We searched 8 films that contain gallium for one with a surface energy of 0.44 J/m² (within 0.05 J/m²). Candidates were calculated one after another with PBE in VASP 6.6.1. Values of mean nearest-neighbour distance for all candidates were available from earlier calculations:

\begin{tabular}{lrrr}
\hline
candidate & crystal structure & film & mean nearest-neighbour distance (Å) \\
\hline
GaCuSeS(11-20) & P3m1 & 3.9 Å & 2.29 \\
GaIn2N3(100) & I-4m2 & 6.9 Å & 2.04 \\
CaGa2As2(11-20) & R-3m & 4.0 Å & 2.54 \\
Ga2SbAs(010) & Pmc2\_1 & 21.9 Å & 2.55 \\
ScGaN2(11-20) & P3m1 & 10.2 Å & 1.97 \\
Sc2Al3GaN6(100) & C2/m & 4.5 Å & 2.01 \\
GaCuS2(110) & I-42d & 7.6 Å & 2.25 \\
YAlGaN3(100) & P2\_1 & 15.3 Å & 1.95 \\
\hline
\end{tabular}

We used a trend from earlier results for films that contain gallium: those with a larger mean nearest-neighbour distance mostly have a lower surface energy.

A first calculation for CaGa2As2(11-20) gave 0.55 J/m². The value was above the target. We moved to a larger mean nearest-neighbour distance and took Ga2SbAs(010) (2.55 Å), which gave 0.39 J/m². It was within the tolerance, so this crystal was the one sought and the search stopped.